The aim is to find the biaxial strain in the (010) plane at which Si2GeSnO8 (Imm2) attains a strain normal to the plane of 0.648 % (tolerance 0.070 %). Calculations with SevenNet-0 in SevenNet are used to answer this. Calculations are available only at the following settings: -2, -1, +1 and +2 %.

Starting at -1 %, the value obtained is 0.328 %. At this stage the result is too low. It is known that a crystal that is stretched in a plane usually gets thinner across it. The search therefore moves to -2 %, where the value is 0.653 %. The value is sufficiently close to the target of 0.648 %, and the search is complete after two runs. Interpolation between the calculated points gives about -1.98 % for a value of exactly 0.648 %.